**Which share of F replaced by Cl brings LuYF6 (Fm-3m) to the target mean nearest-neighbour distance?**

At which share of F replaced by Cl does the mean nearest-neighbour distance of LuYF6 (Fm-3m) come to 2.438 Å, within 0.020 Å? We answer this with PET-MAD-S 1.6 calculations in UPET 0.3.1. The settings we can compute are limited to 0, 33.3, 50, 83.3 and 100 %.

The starting point is 100 %, with a result of 2.596 Å. A first run at the outermost setting gave a value that was too high. The only way to go from there is toward the other end, so we tried 50 % next and got 2.303 Å.

The linear estimate from the last two runs is about 73 %. The nearest setting we can use is 83.3 %, and it gives 2.425 Å. That is within the tolerance, so the search stops here.